The aim was to find the pressure at which the lattice parameter a of Ge5Sn (P3m1) reached 4.1619 Å, within 0.0070 Å. Calculations with PBE in GPAW 26.7.0 were used. Runs were possible only at 0, 1.5, 3 and 6 GPa.

At 0 GPa, the first run gave 4.1842 Å. The value so far was too high. Since pressure usually shortens the lattice parameters, the next run used 3 GPa, which gave 4.1154 Å. The last two results, joined by a straight line, pointed to about 1.0 GPa. The nearest setting was 1.5 GPa, which gave 4.1477 Å. No setting met the tolerance. The target of 4.1619 Å lay between the results for 0 GPa and 1.5 GPa, two neighbouring settings, but neither result came within the tolerance. The closest was 1.5 GPa, at 4.1477 Å. A linear interpolation between the two results reached the target at about 0.9 GPa.

Below is the full sequence of runs, given in the order they were performed.

| pressure (GPa) | a (Å) |
|---|---|
| 0 | 4.1842 |
| 3 | 4.1154 |
| 1.5 | 4.1477 |